The pressure at which Na3ScAs2 (Cmmm) attains a lattice parameter b of 10.791 Å, within 0.040 Å, is sought through calculations with r2SCAN in the unnamed plane-wave code. The runs are restricted to 0, 2, 4 and 8 GPa.

Run one, at 2 GPa, gives 11.003 Å. The value so far is too high. Since pressure usually shortens the lattice parameters, the next run uses 4 GPa, which gives 10.809 Å. This meets the target within the tolerance and concludes the search.